## Searching crystals of four elements for a chosen volume per atom

We ask which of 10 crystals of four elements has a volume per atom of 11.883 Å³, within 0.800 Å³. The volume per atom is calculated with PET-OMat-S in UPET, one candidate at a time. The following table gives the mean atomic mass, already available for all candidates.

```
candidate     structure  mean atomic mass (u)
Zn2Al2Pd5Pt7      I-42m                130.15
Hg3TeSeS           P3m1                140.07
Al2Ga3Bi2Sb3        R3m                104.64
LaMnCuGe2         I-4m2                 80.53
MnFe2CoNi2         P2/m                 57.16
HfTaCN           P4/mmm                 96.36
TiW2CN2            Amm2                 75.93
Al6NiPtRh4       P4/mmm                 68.94
Ti2GaSeS2            C2                 51.42
Nb4VRuN6           P3m1                 50.64
```

Earlier results for crystals of four elements show that those with a higher mean atomic mass mostly have a larger volume per atom. This trend guides the choice among the candidates. A first calculation on Al6NiPtRh4 yields 13.494 Å³. Being above the target, this result leads us to MnFe2CoNi2, which has a lower mean atomic mass of 57.16 u. The calculation returns 11.667 Å³. That crystal meets the target within the tolerance, so the search concludes here, having taken two runs.